We want the mean nearest-neighbour distance of TiCo6Ge6 (P6/mmm) to come to 2.409 Å, give or take 0.001 Å, and we look for the biaxial strain in the (0001) plane that does this. Each run is a PBEsol calculation in GPAW. Keep in mind that runs are possible only at -4.5, -3, -1.5 and 0 %.

The first run, at 0 %, gives 2.421 Å. The value so far is too high. Since stretching a crystal usually moves its atoms apart, the next run uses -3 %, which gives 2.417 Å.

The direction was right, the step too short. At -4.5 %, further on, the result is 2.409 Å. That is within the tolerance, and the search ends here.

All the runs above appear in the table below, in the order in which they were performed.

| strain (%) | mean nearest-neighbour distance (Å) |
|---|---|
| 0 | 2.421 |
| -3 | 2.417 |
| -4.5 | 2.409 |